### Among crystals of three elements, a crystal with the wanted maximum zone-centre phonon frequency without LO shift

Among 14 crystals of three elements, we look for one whose maximum zone-centre phonon frequency without LO shift comes to 999.0 cm⁻¹, with a tolerance of 20.0 cm⁻¹. We compute the maximum zone-centre phonon frequency without LO shift candidate by candidate, using PET-OMAD-S in UPET 0.3.1. We already know the mean atomic mass of all candidates, as the following table shows.

| candidate | mean atomic mass (u) |
|---|---|
| ZrNiSi (Pnma) | 59.3 |
| HfMoAs2 (Imm2) | 106.1 |
| AlCuPt (Imm2) | 95.2 |
| MgHgS2 (P6_3mc) | 72.3 |
| ZrNbN2 (P4/mmm) | 53.0 |
| Ga3In2P5 (R3m) | 59.4 |
| Hg3Te2S (P3m1) | 148.2 |
| KNaTe (P4/nmm) | 63.2 |
| TiPtMo6 (Pm-3) | 102.3 |
| TaAgN2 (R-3m) | 79.2 |
| HfTa5C6 (P-3m1) | 96.3 |
| Ti3P2Te3 (P-62m) | 73.5 |
| Si2GeSn (Pmm2) | 61.9 |
| In3BN4 (Pm) | 51.4 |

Earlier results for crystals of three elements show that those with a higher mean atomic mass mostly have a lower maximum zone-centre phonon frequency without LO shift. I use this to guide the choice.

1. For the first candidate, TaAgN2, we obtain 637.4 cm⁻¹.
2. To raise the result, we look for a crystal with a lower mean atomic mass. In3BN4, at 51.4 u, gives 993.7 cm⁻¹.

The search stops here, after two runs, because this crystal meets the target closely enough.